A transverse speed of sound of 2.7 km/s, within 0.1 km/s, is looked for among 8 crystals of two elements. Candidates are calculated singly with PET-OMat-S in UPET 0.3.1.

The volume per atom of each candidate, known from earlier calculations, is listed in the table below.

```
candidate,structure,volume per atom (Å³)
CrW4,R-3m,15.35
HgSe,P3_221,29.33
VPt4,I4/m,15.05
Si7Pb,Pm,22.51
TiRu,CsCl type,14.62
Y2Se3,Immm,29.64
WN2,P-6m2,9.71
Fe3Ni,Fm-3m,11.49
```

Previous calculations on crystals of two elements mostly show a lower transverse speed of sound for those with a larger volume per atom. The search was guided accordingly. The search is started with HgSe. Its transverse speed of sound is found to be 1.0 km/s. Since the value is too low, a smaller volume per atom is looked for. CrW4 (15.35 Å³) is chosen and gives 2.7 km/s. The search is complete at this point. The crystal sought is this one, found after two runs.